**Target band gap within a set of crystals that contain sulfur**

Among 11 crystals that contain sulfur, one is sought whose band gap equals 5.6 eV to within 0.1 eV. Calculations with r2SCAN0 in VASP 6.6.1 are made for a single candidate at a time. Note on method: the structures were relaxed with r2SCAN ahead of, and independently of, the calculations reported here.

The mean atomic mass is already known for every candidate and is listed below.

| candidate | structure | mean atomic mass (u) |
|---|---|---|
| Cd5PbSe3S3 | Cm | 92 |
| Cd2Ag4GeSnS8 | Pm | 69 |
| TiCu2HgS4 | I-42m | 63 |
| CsRbGa2S4 | C2 | 61 |
| MgS | NiAs type | 28 |
| Hg3Te2S | P3m1 | 148 |
| Cd4Te2SeS | P-42m | 102 |
| Mg5PbSe3S3 | Cm | 55 |
| HfCu2HgSeS3 | Cm | 85 |
| Ca2AgAu3Si2S8 | P2 | 68 |
| Zn4Te2SeS | P-42m | 78 |

Among crystals that contain sulfur, a higher mean atomic mass has mostly gone with a smaller band gap in earlier results. This trend is used to choose which candidate to try.

Hg3Te2S is taken first, and its band gap is 0.7 eV. This is too low, so a crystal with a lower mean atomic mass comes next: Mg5PbSe3S3, whose mean atomic mass is 55 u. It gives 3.8 eV. The result lies below the target. The next choice, MgS, has a lower mean atomic mass of 28 u and gives 5.6 eV. With this the search is complete after three runs: this is the crystal required.